We search 12 crystals of three elements for one with a volume per atom of 11.54 Å³ (to within 0.30 Å³), calculating candidates one by one with PET-MAD-S 1.6 in UPET 0.3.1.

The candidates and their known mean atomic mass are as follows.

```json
[
  {"candidate": "Zr5HfN6 (P-6m2)", "mean atomic mass (u)": 59.89},
  {"candidate": "Ni2AuBi (Heusler)", "mean atomic mass (u)": 130.83},
  {"candidate": "ScAl3N4 (P-43m)", "mean atomic mass (u)": 22.74},
  {"candidate": "VGe2B (R3m)", "mean atomic mass (u)": 51.75},
  {"candidate": "TaWGe4 (P4/mmm)", "mean atomic mass (u)": 109.22},
  {"candidate": "TaWSi (P3m1)", "mean atomic mass (u)": 130.96},
  {"candidate": "GaInN2 (P-4m2)", "mean atomic mass (u)": 53.14},
  {"candidate": "Al5CuAg4 (P-6m2)", "mean atomic mass (u)": 62.99},
  {"candidate": "NiCuSb2 (P-3m1)", "mean atomic mass (u)": 91.44},
  {"candidate": "Zr2HfN3 (P-3m1)", "mean atomic mass (u)": 67.16},
  {"candidate": "WSiGe (I4mm)", "mean atomic mass (u)": 94.85},
  {"candidate": "AlIn4Sb5 (R3m)", "mean atomic mass (u)": 109.51}
]
```

Among crystals of three elements, a higher mean atomic mass has mostly gone with a larger volume per atom in earlier results. We use this to pick candidates.

The first result, for TaWSi, is 16.38 Å³. The value is above the target. The next candidate should have a lower mean atomic mass. AlIn4Sb5 has 109.51 u, and it gives 33.83 Å³. Against expectation, AlIn4Sb5 moved the result away from the target. The mean atomic mass is clearly only part of the picture, and we continue. To bring the value down, the search moves to a lower mean atomic mass and takes ScAl3N4 (22.74 u), which gives 11.41 Å³. ScAl3N4 meets the target with 11.41 Å³, after three runs.